The question is at which biaxial strain in the (0001) plane the volume per atom of ScGe2SbTe5 (P3m1) reaches 29.50 Å³, within 0.05 Å³. I answered it with rev-vdW-DF2 calculations in Quantum ESPRESSO. Any run would have to use one of 0, +1, +2 and +3 %.

At 0 %, the first result is 29.15 Å³.

Right now the value is too low. Since stretching a crystal usually gives it more volume, I moved to +1 %. The value there is 29.50 Å³. That is within the tolerance, so the search stops here.